# Target volume per atom of AlSb (zinc blende): search over biaxial strain in the (111) plane

Which biaxial strain in the (111) plane gives AlSb (zinc blende) a volume per atom of 31.945 Å³, within 0.100 Å³? This is determined with RPBE in Quantum ESPRESSO. Runs are possible only at the following settings: 0, +1.5, +3 and +4.5 %.

The first run, at +4.5 %, gives 33.022 Å³. The current value is too high. It is known that stretching a crystal usually gives it more volume. The next setting is therefore +3 %, giving 32.273 Å³. Going further, to +1.5 %, gives 31.546 Å³. No setting meets the tolerance. The target of 31.945 Å³ lies between the results for the neighbouring settings +1.5 % and +3 %, but neither is close enough. The closer is +3 %, with 32.273 Å³. A straight line between the two reaches the target at about +2.3 %.